For W2Mo (Fmmm), we look for the strain along [100] under uniaxial stress giving a uniaxial stress of 5.1 GPa, accepting results within 1.0 GPa. The calculations use EAM in LAMMPS. Calculations can be carried out only at -3, -1.5, +1.5 and +3 %, so any answer is restricted to these settings.

At -3 %, the initial run yields -11.8 GPa.

Because more stretching needs more tensile stress and the current value is too low, the workflow selects +1.5 % as the next setting. It returns 5.7 GPa.

With this value inside the tolerance, the workflow finishes.

By interpolation, the setting giving exactly 5.1 GPa is about +1.35 %.